Which thickness of a film with (010) faces brings MgSiN2 (Pna2_1) to the target band gap?

We want the thickness of a film with (010) faces that brings the band gap of MgSiN2 (Pna2_1) to 2.98 eV, allowing 0.02 eV either way. Calculations with PBE in GPAW settle this. The workflow supports runs at 6.5, 9.7, 13 and 16.2 Å and at no other settings.

Our first run is at 16.2 Å and gives 3.03 eV. A first run at the outermost setting gave a value that was too high. The only way to go from there is toward the other end, so we tried 9.7 Å next and got 2.90 eV. With the target between the values at 9.7 Å and 16.2 Å, a run at 13 Å, which sits between them, is the obvious next step. It gives 2.97 eV. This meets the target of 2.98 eV within the tolerance, so no further runs are needed.

The table below lists every run from this section in the order it was carried out.

| thickness (Å) | band gap (eV) |
|---|---|
| 16.2 | 3.03 |
| 9.7 | 2.90 |
| 13 | 2.97 |